### Picking one of the crystals that contain lutetium by its band gap

The task is to pick out, from 15 crystals that contain lutetium, a crystal whose band gap is 5.1 eV within 0.2 eV. Each candidate is calculated in turn with r2SCAN+rVV10, using VASP 6.6.1. Before these calculations, the structures had been relaxed with r2SCAN. For every candidate the mean atomic mass is already available, as shown in the following table.

```
candidate,mean atomic mass (u)
Cs2LiLuCl6 (R-3m),66.04
LiLuO2 (I4_1/amd),53.48
Rb2LiLuCl6 (R-3m),56.55
Lu2TaNbO8 (Immm),62.65
LuAlO3 (P6_3/mmc),49.99
LuY2Cd3 (P-3m1),115.00
LuGaIn2O6 (P-6m2),57.03
LaLuO3 (C2/m),72.38
Lu2AlGaO6 (Cm),54.26
La2LuAlO6 (C2/m),57.58
LuCd (CsCl type),143.69
Lu3ZrS4 (Pm-3m),93.05
K2LiLuCl6 (R-3m),47.28
LuAl3 (P6_3/mmc),63.98
LuYSi2O7 (C2/m),39.28
```

For crystals that contain lutetium, earlier results suggest that the mean atomic mass and the band gap mostly move in opposite directions: a higher mean atomic mass tends to mean a smaller band gap. I chose the candidates with this in mind.

The first candidate was LuAlO3, with a band gap of 4.1 eV. That is too low, so the next candidate has a lower mean atomic mass: LuYSi2O7, with 39.28 u. It gave 5.2 eV. Since that is close enough to 5.1 eV, this crystal is the one the search was meant to find, and the search ends after two runs.